Target: a surface energy of 1.4 J/m² ± 0.1 J/m², sought among 10 films that contain indium. Each candidate is a separate PET-OMat-S calculation in UPET.

Earlier calculations give the following values of mean nearest-neighbour distance for the candidates:

```
candidate       crystal structure    film  mean nearest-neighbour distance (Å)
GaInP2(11-20)                 R3m   8.0 Å                                 2.41
Sc2AlInN4(010)               C2/m   6.4 Å                                 2.02
LiInCdNi(110)               F-43m   4.5 Å                                 2.67
InN(110)              zinc blende   8.9 Å                                 2.15
ScInS2(11-20)            P6_3/mmc   9.2 Å                                 2.62
InNi2Sb(010)               Pmn2_1  12.2 Å                                 2.55
In2CuPS2(100)               I-4m2   4.0 Å                                 2.38
InHg(11-20)                  R-3m   7.4 Å                                 3.11
InAgO2(11-20)                R-3m   9.8 Å                                 2.10
In2SeS(100)                Pmn2_1   4.1 Å                                 2.55
```

Earlier results for films that contain indium show that those with a larger mean nearest-neighbour distance mostly have a lower surface energy, and this guided the choice of candidates. A first calculation for InNi2Sb(010) returns 1.0 J/m². To bring the value up, a candidate with a smaller mean nearest-neighbour distance is needed. In2CuPS2(100), whose mean nearest-neighbour distance is 2.38 Å, gives 0.4 J/m². In2CuPS2(100) did not follow the expected tendency and moved away from the target, so mean nearest-neighbour distance is only a partial guide. Further candidates follow. As the result falls short of the target, the next candidate has a smaller mean nearest-neighbour distance. Sc2AlInN4(010) (2.02 Å) yields 1.9 J/m². On a linear estimate the target corresponds to a mean nearest-neighbour distance of about 2.14 Å. Among those left, InN(110) lies closest with 2.15 Å. Its result is 1.3 J/m². That matches 1.4 J/m² closely enough, so the search stops after four runs.